The aim is to find, among 14 crystals of space group I4/mmm, one with a bulk modulus of 195 GPa, within 7 GPa. We calculate the bulk modulus for one candidate at a time with PBE in VASP 6.6.1. From earlier calculations, the candidates have the following values of mean nearest-neighbour distance:

| candidate | mean nearest-neighbour distance (Å) |
|---|---|
| BaCu2Se2 | 2.70 |
| Zr2Zn | 2.93 |
| Hf3BC2 | 2.30 |
| Ba4ZrHf2SnO12 | 2.27 |
| Hf2Zn | 2.92 |
| Ti2Zn | 2.77 |
| Na4BrCl3 | 2.85 |
| Ba2HfO4 | 2.27 |
| LuPd2 | 2.90 |
| Fe2Ni | 2.49 |
| TaW2 | 2.77 |
| Ni | 2.48 |
| TiAl2Co2 | 2.53 |
| Zr3CN2 | 2.30 |

Earlier results for crystals of space group I4/mmm show that those with a larger mean nearest-neighbour distance mostly have a lower bulk modulus. This helps decide which candidate to try next.

First up is LuPd2. Its bulk modulus comes out at 110 GPa. Since that is too low, we pick TiAl2Co2, whose mean nearest-neighbour distance is smaller at 2.53 Å. Its result is 141 GPa. The result is below the target, so the next candidate should have a smaller mean nearest-neighbour distance. Zr3CN2, with 2.30 Å, comes out at 240 GPa. That is too high, so next comes a crystal with a larger mean nearest-neighbour distance: Ni, at 2.48 Å. It gives 198 GPa. That fits, so the search stops with this crystal.